## Matching a desired minimum direct gap within crystals that contain gallium

Among 11 crystals that contain gallium, we seek one with a minimum direct gap of 0.87 eV to within 0.10 eV, calculating the minimum direct gap with mBJ in VASP for one candidate at a time. Structural relaxation was carried out beforehand at the r2SCAN level. The mean atomic mass, already known for every candidate, is listed below.

| candidate | structure | mean atomic mass (u) |
|---|---|---|
| Al3GaS6 | Cm | 34.3 |
| Al2GaIn5Se8 | C2 | 83.1 |
| Al3GaSe6 | Cm | 62.4 |
| Al4GaAs5 | Cm | 55.2 |
| AlGaInAs3 | P3m1 | 72.7 |
| LuAlGa2O6 | Cm | 43.7 |
| AlGa2Sb3 | Cm | 88.6 |
| Sc2Al3GaN6 | Amm2 | 27.1 |
| Al3GaO6 | Cm | 24.7 |
| Ga5B2N7 | R3m | 33.4 |
| AlGa7N8 | Cm | 39.2 |

Earlier results for crystals that contain gallium indicate that those with a higher mean atomic mass mostly have a smaller minimum direct gap, and this trend guides the choice of candidates.

For the first candidate, LuAlGa2O6, the calculated minimum direct gap is 4.43 eV.

Since the result lies above the target, the next candidate should have a higher mean atomic mass. The choice is AlGa2Sb3 (88.6 u), giving 0.92 eV.

This crystal thus satisfies the target, and the search ends after two runs in total.